Which of 11 crystals that contain aluminium has an effective hole mass of 0.244 mₑ, within 0.040 mₑ? Candidates are calculated one by one with r2SCAN+rVV10 in VASP. Before these calculations, all structures had been relaxed with r2SCAN.

Candidates and their band gap, from earlier calculations:

```
candidate   structure  band gap (eV)
KHf2AlO6         Amm2          3.155
Al5GaAs3P3       P3m1          1.632
Ga3AlN4            Cm          2.860
YAlO3        P6_3/mmc          4.290
LaLuAl2O6      P4/mmm          3.709
AlB4N5            R3m          3.428
Al5BN6           P3m1          4.669
Al3B5N8          P3m1          4.485
AlGa3P3N         Pmm2          0.967
LuAlO3       P6_3/mmc          4.122
Al4SeC2S          I-4          1.827
```

In earlier results on crystals that contain aluminium, band gaps and effective hole masses mostly rise together: a larger band gap, a larger effective hole mass. That guides the choice.

Starting with LaLuAl2O6 gives 0.867 mₑ. To bring the value down, the next candidate has a smaller band gap: Al4SeC2S (1.827 eV). It returns 0.460 mₑ. Above target, so AlGa3P3N is chosen for its smaller band gap of 0.967 eV. It yields 0.262 mₑ. With this result, the crystal sought is identified.